Among 11 crystals of four elements, the task is to identify a crystal whose effective hole mass equals 0.31 mₑ within 0.06 mₑ. Each candidate in turn is calculated with PBEsol in VASP. Earlier calculations provide the band gap of each candidate, and the table below summarises them.

| candidate | structure | band gap (eV) |
|---|---|---|
| CaY2Te3Se | Pm | 0.3 |
| ZrHfSN2 | Cm | 0.9 |
| ZrSnPb2O6 | I4/m | 2.2 |
| SrAgPO4 | Cmcm | 1.9 |
| La2ZrPbO6 | R-3 | 2.4 |
| Mg2Pb3SeS4 | Imm2 | 0.7 |
| Al5InSb5As | Pm | 0.7 |
| Ca2TiSnO6 | R3m | 3.1 |
| HfGeSn2O8 | Pmmm | 1.2 |
| Zn5TeSe2S2 | R3m | 0.3 |
| K6InAuS4 | R-3 | 0.8 |

The choice was guided by a trend seen in earlier results for crystals of four elements, namely that a larger band gap mostly comes with a larger effective hole mass. The first calculation is made for HfGeSn2O8 and gives 1.75 mₑ. As this is above the target, the next candidate is CaY2Te3Se, whose band gap of 0.3 eV is smaller. Its calculation yields 0.30 mₑ. The result agrees with the target of 0.31 mₑ within the tolerance, and the search among the crystals ends here.